# A target density among crystals with the rock-salt structure

Which of 10 crystals with the rock-salt structure has a density of 2.922 g/cm³, within 0.100 g/cm³? We compute the density one candidate at a time with MACE-MPA-0 in MACE 0.3.16.

Candidates and their mean atomic mass, known beforehand:

| candidate | mean atomic mass (u) |
|---|---|
| KH | 20 |
| CsH | 67 |
| AlP | 29 |
| RbH | 43 |
| CrP | 41 |
| NiS | 45 |
| ZrTe | 109 |
| SnS | 75 |
| CsBr | 106 |
| GaTe | 99 |

Following earlier results for crystals with the rock-salt structure, in which a higher mean atomic mass mostly came with a higher density, the choice is made accordingly.

The search begins with CsH, at 3.479 g/cm³.

Since the value is too high, we pick NiS with its lower mean atomic mass (45 u) and obtain 5.661 g/cm³.

The result for NiS went against the expected trend, so factors besides the mean atomic mass matter. The search goes on. Since the value is too high, we pick KH with its lower mean atomic mass (20 u) and obtain 1.474 g/cm³.

The last two results, joined by a straight line, suggest a mean atomic mass of roughly 29 u. The remaining candidate nearest to it, AlP at 29 u, yields 2.962 g/cm³.

That matches 2.922 g/cm³ within tolerance, and this crystal is the one looked for, found after four runs.